Search over 13 crystals of space group I-4 that contain phosphorus for a maximum zone-centre phonon frequency without LO shift of 405.0 cm⁻¹, within 30.0 cm⁻¹. Method: PET-OMAD-S. Program: UPET. One candidate per run. The mean atomic mass of each candidate is already known:

| candidate | mean atomic mass (u) |
|---|---|
| Mg2VGaP4 | 36.6 |
| VBi2PO8 | 52.3 |
| CuAu2PS4 | 77.1 |
| Na2CuPS4 | 33.6 |
| BPS4 | 28.3 |
| AlPS4 | 31.0 |
| Cd2SiSnP4 | 61.9 |
| Cu2GeSnP4 | 55.3 |
| BPSe4 | 59.6 |
| AlPO4 | 20.3 |
| Al5AsP4 | 33.4 |
| BPO4 | 17.6 |
| ScPO4 | 23.3 |

For crystals of space group I-4 that contain phosphorus, earlier results indicate that the maximum zone-centre phonon frequency without LO shift is mostly lower where the mean atomic mass is higher. The search uses this to decide which candidate to try. AlPS4 is calculated first. It gives 538.5 cm⁻¹. That is too high. So the next candidate has a higher mean atomic mass: Mg2VGaP4, with 36.6 u. It gives 420.7 cm⁻¹. That matches 405.0 cm⁻¹. Search done after two runs.